The question is at which strain along [0001] under uniaxial stress the transverse strain of Al2GaAs2P (P3m1) reaches 0.373 %, to within 0.030 %. We answer it by calculation with GFN1-xTB in tblite. We should keep in mind that runs can only be made at the following settings: -1.5, -0.75, +0.75 and +1.5 %.

The first calculation is done at -0.75 %. It gives 0.181 %.

The value so far is too low. Since a crystal that is stretched in one direction usually shrinks across it, the next setting should lie on the side this indicates, and so we take -1.5 %, which gives 0.362 %. This is within the tolerance, and the search is complete after two runs.